The task is to find the strain along [111] under uniaxial stress that brings the mean nearest-neighbour distance of Li3Bi (Fm-3m) to 2.866 Å, within 0.003 Å, using PBEsol in GPAW 26.7.0. Our options for the calculation are -2.25, -1.5, -0.75 and 0 %. Any answer has to be one of these.

The first run, at -2.25 %, gives 2.824 Å. So far the result is too low. We know that stretching a crystal usually moves its atoms apart. That points us to -0.75 %, which comes out at 2.867 Å. So we are within the tolerance of the target and can stop here.